## Finding the number of layers that gives HgI2 (P4_2/nmc) its target band gap

At which number of layers does the band gap of HgI2 (P4_2/nmc) come to 1.73 eV, within 0.03 eV? We answer this with r2SCAN+D3(BJ) runs in VASP 6.6.1. The setup allows runs at 1, 2, 3 and 5 layers and at no other settings.

First run at 2 layers: 1.84 eV. That is too high, and one run does not show which way to go. A second run at 3 layers gives 1.73 eV. This meets the target of 1.73 eV, so no further runs are needed.